Question: what share of Hf replaced by Zr gives Hf3Si3N8 (R3) a maximum zone-centre vibration frequency of 890.1 cm⁻¹, within 0.5 cm⁻¹? The runs below use PET-OMat-S as implemented in UPET. Runs are available at 0, 33.3, 66.7 and 100 % and at no other settings.

Starting at 33.3 %, I get 897.4 cm⁻¹. This is too high. A single run does not tell me the direction, so I add a run at 66.7 % and get 894.0 cm⁻¹. Since the last step helped but did not suffice, I go further, to 100 %, and obtain 890.2 cm⁻¹. This result lies within the tolerance of the target, and I stop after three runs.